### Screening crystals of space group Fm-3m for a crystal with a given density

Which of 11 crystals of space group Fm-3m has a density of 3.69 g/cm³, within 0.60 g/cm³? We answer this by calculating candidates one by one with PBE in VASP 6.6.1. For each candidate, the mean atomic mass is known in advance, as listed here.

```
candidate  mean atomic mass (u)
HgSb3                       141
CsEu3                       147
Nb8H                         83
Ga2PtF6                      50
Pt6IrGe                     179
Ge3Cl                        63
Ga2SnH6                      29
CaPtCl6                      56
Ir                          192
LiBiCl6                      54
CsW3                        171
```

Earlier results help here. Among crystals of space group Fm-3m, those whose mean atomic mass is higher mostly have a density that is higher, and this guides the choice.

For Pt6IrGe, the first candidate, the result is 19.27 g/cm³.

The value lies above the target, so the next candidate should have a lower mean atomic mass. We choose Ga2PtF6 (50 u) and obtain 6.00 g/cm³.

The result is too high. Following the rule of thumb, we pick Ga2SnH6, which has a lower mean atomic mass of 29 u, and obtain 4.11 g/cm³.

It matches the target of 3.69 g/cm³, and the search stops with this crystal.